We look for a crystal among 16 crystals of two elements whose maximum zone-centre phonon frequency without LO shift is 206.8 cm⁻¹, to within 50.0 cm⁻¹. Each candidate is calculated separately with HSE06+D3(BJ), using the unnamed plane-wave code.

The following table gives, for each candidate, the volume per atom as found in earlier calculations.

```
candidate  structure  volume per atom (Å³)
In2Se3        Cmc2_1                25.995
SO2             Aea2                18.112
GaS             C2/m                20.898
C5F4          P2_1/c                12.787
ZrS3          P2_1/m                19.755
GeO2       CdI2 type                10.632
V2O5          P2_1/m                11.127
SnO2       CdI2 type                12.967
SeO2            Aea2                16.143
SiO2       CdI2 type                 9.129
TaO2       CdI2 type                12.057
TeO2            Aea2                13.791
HgSe          P3_221                24.904
HfO2       CdI2 type                13.566
SnS2            R-3m                21.784
GaSe            C2/m                23.558
```

The choice is guided by earlier results for crystals of two elements. In those, crystals with a larger volume per atom mostly show a lower maximum zone-centre phonon frequency without LO shift.

The first candidate is TeO2. Its maximum zone-centre phonon frequency without LO shift comes out as 663.7 cm⁻¹. We are above the target and go to a larger volume per atom: the calculation for ZrS3, with a volume per atom of 19.755 Å³, yields 555.1 cm⁻¹. The value exceeds the target. A candidate with a larger volume per atom is GaSe (23.558 Å³), and its result is 321.2 cm⁻¹. Linear estimate from the last two points: a volume per atom of about 25.418 Å³. The closest remaining candidate is HgSe, at 24.904 Å³, and it yields 225.8 cm⁻¹. This value matches the target of 206.8 cm⁻¹, so the crystal is the one sought, and we stop here.